Which of the 13 crystals that contain phosphorus has a density of 4.26 g/cm³, give or take 0.10 g/cm³? I checked one candidate at a time with LDA calculations in CP2K. Here are the known values of the mean atomic mass for all the candidates.

```
candidate          mean atomic mass (u)
ZrP2 (P6/mmm)                        51
AlGa3InAsP4 (Cm)                     55
Ga2AsP (P3m1)                        61
Al2GaSb2P (I-4m2)                    66
Al3BP2N2 (P-4m2)                     23
B4SbP3 (Amm2)                        32
Zn3P2 (P4_2/nmc)                     52
In4BAsP4 (Imm2)                      67
AlP (rock salt)                      29
ScAgP2S6 (P-31c)                     41
Al3AsP2 (Cc)                         36
BP (P-6m2)                           21
Al2PN (P-6m2)                        25
```

Among crystals that contain phosphorus, a higher mean atomic mass has mostly gone with a higher density in earlier results. That steered which candidate I picked next. Starting with Al3BP2N2, I got a density of 3.01 g/cm³. Since the result was too low, I moved to a crystal with a higher mean atomic mass, ScAgP2S6 (41 u), and got 3.44 g/cm³. Too low, so I picked AlGa3InAsP4, whose mean atomic mass of 55 u is higher. Its result was 4.31 g/cm³. That puts it within the tolerance, so I stopped the search with this crystal.